The task is to find, among 14 crystals of three elements, one whose maximum zone-centre phonon frequency without LO shift is 725 cm⁻¹, within 20 cm⁻¹. I calculate candidates one by one with MACE-MPA-0+D3(BJ) in MACE.

Here is the volume per atom for each candidate, as known from earlier calculations.

| candidate | structure | volume per atom (Å³) |
|---|---|---|
| ZnCdCl4 | C2/m | 22.98 |
| Cu2ICl | P4mm | 21.37 |
| SnTeO4 | Cmmm | 13.55 |
| Zr3GeO8 | Cmmm | 12.21 |
| Sb2TeSe2 | R-3m | 27.87 |
| Sb4Te3S3 | Cm | 27.63 |
| Bi2Te2S | R3m | 30.82 |
| Sc2Te2Se | R3m | 26.64 |
| Ta2Zn2O7 | Fd-3m | 12.31 |
| Al6SbAs5 | P3m1 | 23.58 |
| ZrSiC2 | P3m1 | 13.31 |
| BaZrO3 | cubic perovskite | 15.17 |
| ZnSn7O8 | I4mm | 17.70 |
| Sn4TeS7 | P3m1 | 23.57 |

I let earlier results for crystals of three elements guide the choice. In those, the maximum zone-centre phonon frequency without LO shift is mostly lower where the volume per atom is larger. The first candidate is Cu2ICl, with a maximum zone-centre phonon frequency without LO shift of 192 cm⁻¹. The result falls short, so a crystal with a smaller volume per atom comes next. For Zr3GeO8 (12.21 Å³) I get 756 cm⁻¹. A linear estimate places the target at a volume per atom near 12.71 Å³. Among the remaining crystals, Ta2Zn2O7 with 12.31 Å³ is closest. It gives 952 cm⁻¹. Ta2Zn2O7 breaks the rule of thumb and lands further from the target. The volume per atom is only part of it. Since the result lies above the target, I pick BaZrO3, whose volume per atom is larger at 15.17 Å³. It gives 498 cm⁻¹. The linear estimate from the last two results points to a volume per atom of about 13.74 Å³. SnTeO4 is nearest among those left, with 13.55 Å³, and comes out at 606 cm⁻¹. Since the result lies below the target, I pick ZrSiC2, whose volume per atom is smaller at 13.31 Å³. It gives 722 cm⁻¹. It falls within the tolerance, so this crystal is the one, found after six runs.